This search varies the shear strain between [100] and [010] for Co9CuAg2 (Pm) until its mean nearest-neighbour distance comes within 0.0010 Å of 2.4840 Å. Each run uses EAM in LAMMPS. Runs are possible only at 0, +1.5, +3 and +4.5 %.

The first run, at 0 %, gives 2.4898 Å. The opening run takes an extreme setting. Its value comes out too high, so only the settings on one side stay in play. Next is +3 %, which gives 2.4762 Å. By a straight line through the two latest runs, the target falls at about +1.3 %. The closest setting, +1.5 %, yields 2.4837 Å. This meets the target of 2.4840 Å within the tolerance, and the search stops.